Which of the crystals of space group Amm2 has the target density?

Which of 13 crystals of space group Amm2 has a density of 13.278 g/cm³, within 0.400 g/cm³? We calculate the density one candidate at a time with PBEsol in VASP 6.6.1.

For every candidate, the mean atomic mass is known in advance. Here they are:

| candidate | mean atomic mass (u) |
|---|---|
| MgCuO2 | 29.96 |
| AgRu5WMo | 111.63 |
| BaHf2PbO6 | 79.75 |
| KNbS3 | 45.64 |
| Ta2Co5Ir | 106.10 |
| Y4Mg2GeSb3 | 84.21 |
| Zr2GaTlO6 | 55.25 |
| CuAgO4 | 39.24 |
| HfTiNbVSi8 | 49.57 |
| KB3C5 | 14.62 |
| Ba2TiPbO6 | 62.57 |
| LiMg14Hf | 32.86 |
| ZrHf3Se8 | 104.87 |

Earlier results for crystals of space group Amm2 show that those with a higher mean atomic mass mostly have a higher density, which helps choose where to look next.

First up is Y4Mg2GeSb3, with a density of 5.629 g/cm³.

That is too low, so a crystal with a higher mean atomic mass is next: AgRu5WMo, whose mean atomic mass is 111.63 u. It gives 13.137 g/cm³.

With that, the crystal we were after is found, after two runs.